Calculations with PBE, run in VASP, are used to find the biaxial strain in the (001) plane at which Ta2ZnSn (Pmmm) has a volume per atom of 18.7 Å³ to within 0.1 Å³. Only the following settings can be calculated: -0.8, 0, +0.8 and +1.6 %.

First run: 18.2 Å³ at 0 %. The value so far is too low. Since stretching a crystal usually gives it more volume, the next setting is +1.6 %, which gives 18.6 Å³. That meets the target of 18.7 Å³ within the tolerance, and the search stops after two runs.